Determination of the share of O replaced by N that gives HfGeO4 (Cmmm) the required lattice parameter b

The aim is to find the share of O replaced by N at which the lattice parameter b of HfGeO4 (Cmmm) reaches 6.698 Å, within 0.002 Å. This is determined by calculations with MACE-MPA-0+D3(BJ) in MACE. Calculations are available only at the following settings: 0, 6.25, 12.5 and 25 %.

Starting at 12.5 %, the value obtained is 6.690 Å. The result lies below the target. To establish which way the value moves, a further run is made at 25 %. It yields 6.698 Å. This value agrees with the target of 6.698 Å within the tolerance, so no further run is required.